**Screening crystals of space group F-43m by formation energy**

This search goes through 11 crystals of space group F-43m to find one whose formation energy is -1.5414 eV/atom, within 0.0900 eV/atom. Candidates are run one at a time with PBEsol in ABINIT 10.8.3. The following table gives the mean nearest-neighbour distance for each candidate, as obtained in earlier calculations.

| candidate | mean nearest-neighbour distance (Å) |
|---|---|
| MgSc4ZnSe8 | 2.5473 |
| AlCuAgPd | 2.6355 |
| Mg4SiSnO8 | 1.8729 |
| LiMgAgSn | 2.8794 |
| InAlSb2 | 2.7125 |
| BaNaNbSnO6 | 2.1626 |
| ZnGa4CdO8 | 2.0030 |
| ZnAl4CdO8 | 1.9363 |
| Si5PbN8 | 1.8655 |
| BaNaZrNbO6 | 2.1755 |
| ZnIn4CdO8 | 2.1237 |

For crystals of space group F-43m, earlier results suggest that the formation energy is mostly higher when the mean nearest-neighbour distance is larger. The choice of candidates follows this trend.

The first candidate is BaNaNbSnO6, and its formation energy comes out as -2.4106 eV/atom. Since the value is too low, we pick MgSc4ZnSe8, whose mean nearest-neighbour distance is larger at 2.5473 Å. The calculation gives -1.4824 eV/atom. This is the crystal the search was looking for.